Finding the right formation energy among crystals of space group P4mm that contain oxygen

Which of these 9 crystals of space group P4mm that contain oxygen has a formation energy of -2.58 eV/atom, give or take 0.06 eV/atom? We work through them one by one with WC runs in SIESTA. The table below gives the volume per atom of each candidate, taken from earlier calculations.

| candidate | volume per atom (Å³) |
|---|---|
| WMoO6 | 14.006 |
| ReMoO6 | 13.513 |
| PbZrO3 | 14.420 |
| SrCaTi2O6 | 11.687 |
| MoTeO6 | 14.386 |
| SnPbO3 | 14.103 |
| PbTiO3 | 12.422 |
| SrTi2PbO6 | 12.074 |
| TaNbP2O10 | 11.892 |

Among crystals of space group P4mm that contain oxygen, a larger volume per atom mostly goes with a higher formation energy in earlier results. We use that to guide the choice.

Run 1 is SrCaTi2O6, and the formation energy comes out as -3.35 eV/atom. That falls short. Trying a larger volume per atom with PbTiO3 (12.422 Å³) gives -2.57 eV/atom. That matches -2.58 eV/atom within the tolerance, so this is our crystal.